Which pressure gives CdCl2 (R-3m) a volume per atom of 23.801 Å³, within 0.200 Å³? Calculations with PBE+D3 in GPAW will tell us. Our options for the calculation are 0, 1.5, 3 and 6 GPa. Any answer has to be one of these.

Our first run is at 0 GPa, and it returns 25.270 Å³.

Here is the reasoning. The value is too high, and pressure lowers the volume per atom. Following that, we pick 1.5 GPa and get 23.818 Å³. Close enough to 23.801 Å³, and the search ends after two runs.